## Searching crystals of two elements for a wanted elastic constant C11

We are looking for a crystal among 12 crystals of two elements whose elastic constant C11 is 394.40 GPa to within 20.00 GPa. The elastic constant C11 is calculated for one candidate after another, using LDA in VASP.

Earlier calculations already give the mean nearest-neighbour distance of each candidate, as listed in the following table.

```
candidate     structure  mean nearest-neighbour distance (Å)
ThTe          rock salt                                 3.11
GaSn2          fluorite                                 2.92
Zn2C       antifluorite                                 2.20
InAg3        Cu3Au type                                 2.89
ScN           rock salt                                 2.22
AlN           rock salt                                 2.01
KH            rock salt                                 2.74
TaP              I4_1md                                 2.50
BaSe          rock salt                                 3.26
Li3Mg             Fm-3m                                 2.91
ZnAg          CsCl type                                 2.67
GaN            wurtzite                                 1.93
```

Earlier results for crystals of two elements show that those with a larger mean nearest-neighbour distance mostly have a lower elastic constant C11. We used this to guide our choice of candidates. We start with BaSe. Its elastic constant C11 is 104.37 GPa. That is too low. The next candidate should have a smaller mean nearest-neighbour distance, so we choose TaP, with 2.50 Å, and obtain 381.66 GPa. This is the crystal we were looking for, so the search ends here after two runs.